For YSc6N7 (C2/m), the aim is an in-plane stress of 8.664 GPa within 0.900 GPa, reached by varying the biaxial strain in the (010) plane. The runs use TPSS in VASP. Calculations are available only at the settings -2, -1, +1 and +2 %.

A first calculation at +1 % yields 4.406 GPa. The value obtained so far is too low. Since more stretching needs more tensile stress, the next run uses +2 %, which gives 8.511 GPa. This satisfies the tolerance, which concludes the search.